# Biaxial strain in the (0001) plane as a control parameter for the band gap of AlSb (wurtzite)

The question is at which biaxial strain in the (0001) plane the band gap of AlSb (wurtzite) reaches 1.568 eV, within 0.010 eV. We answer it with HSE06@PBE calculations in GPAW. The crystal structures had been relaxed with PBE before these calculations. No settings other than -0.5, 0, +0.5 and +1 % can be used for a run.

We start at 0 % and obtain 1.496 eV. That is too low. With one run we cannot tell which way to go, so a second run is made at +1 %. It gives 1.342 eV. From a linear estimate through the two most recent runs, the target should lie at about -0.47 %. The next run is at -0.5 %, the nearest available setting, and gives 1.573 eV. The target is reached within the tolerance after three runs, and the search is complete.